Among 9 point defects in crystals that contain gallium, I looked for one with a change in volume per atom of 0.791 %, within 0.100 %, calculating one at a time with PBE+D3(BJ) in GPAW 26.7.0.

The table below collects the distance to the site's neighbours of the candidates from earlier calculations.

| candidate | crystal structure | defect | mean distance to neighbours (Å) |
|---|---|---|---|
| GaS | P6_3/mmc | Zn-doped, +0.8% biaxial strain in the (0001) plane, cell of 32 atoms | 2.349 |
| Ga3InSe3S | P3m1 | 16.7% Cl | 2.648 |
| Ga2SeS | P3m1 | I-doped, cell of 32 atoms | 2.824 |
| GaInSeS | P3m1 | Cl-doped, cell of 32 atoms | 2.723 |
| Ga4TeSeS2 | P3m1 | Sn-doped, cell of 32 atoms | 2.568 |
| Ga3InTeSe3 | P3m1 | 8.33% Bi | 2.693 |
| GaIn3Se2S2 | P3m1 | 8.33% Ge | 2.478 |
| Ga8As7P | Pm | 6.25% Ge | 2.506 |
| Al2Ga6TeSe7 | P3m1 | 16.7% Si | 2.449 |

Among point defects in crystals that contain gallium, a larger distance to the site's neighbours has mostly gone with a larger change in volume per atom in earlier results. That steered which candidate I picked next.

The first candidate was Sn-doped Ga4TeSeS2, and its change in volume per atom came out as 1.204 %.

That is too high, so the next candidate needed a smaller distance to the site's neighbours: Ga8As7P with 6.25% Ge, with 2.506 Å. It gave 0.775 %.

That matches the target of 0.791 %, so the search among the crystals ended here after two runs.